Searching over the biaxial strain in the plane normal to [001] for a target volume per atom in TiAl (P4/mmm)

The task is to find the biaxial strain in the plane normal to [001] at which TiAl (P4/mmm) has a volume per atom of 15.62 Å³, allowing a deviation of 0.02 Å³. To do so, we perform calculations with PBEsol in the unnamed code. Only the settings -2.76, -2.15, -1.06, -0.82 and 0 % are available for the calculations.

At 0 %, the calculated value is 15.78 Å³. Our result is too high, and we use what is known to decide the next step. As stretching a crystal usually gives it more volume, the appropriate setting is −0.82 %. With it we obtain 15.65 Å³. A linear estimate from the last two runs places the target near −1.01 %. The closest setting we can use is −1.06 %, and there the result is 15.61 Å³. The result meets the target of 15.62 Å³ within the tolerance, and no further runs are needed.